Which of the 11 crystals that contain gallium reaches a Debye temperature of 539.48 K, within 10.00 K, follows from calculations with PET-OMAD-S in UPET 0.3.1, run for one candidate at a time. Below, the table shows the mean atomic mass of each candidate, available beforehand.

| candidate | structure | mean atomic mass (u) |
|---|---|---|
| AlGaIn2As4 | Cm | 78.3 |
| Al2GaAs3 | I-4m2 | 58.1 |
| GaAgSnS4 | I-4 | 60.6 |
| Al2Ga2PN3 | Pm | 33.3 |
| Ta3Ga2 | P4/mbm | 136.5 |
| Sc3Al2GaN6 | Cm | 28.5 |
| Al2GaSbAs2 | Cm | 65.9 |
| GaPt6As | P4/mmm | 164.4 |
| AlGaIn2Sb4 | Cm | 101.7 |
| Ga2SbP | P-4m2 | 73.0 |
| AlGaIn3Sb5 | Pm | 105.0 |

For crystals that contain gallium, earlier results link a higher mean atomic mass to a lower Debye temperature in most cases. The choice of the next candidate follows this trend. Starting with GaAgSnS4, the search obtains 235.84 K. The result falls short of the target. The search moves to a lower mean atomic mass and takes Sc3Al2GaN6 (28.5 u), which gives 592.84 K. By a linear estimate, the target corresponds to a mean atomic mass of about 33.3 u. Of the candidates left, Al2Ga2PN3 with 33.3 u comes closest and returns 545.15 K. The crystal therefore fits the target, which ends the search.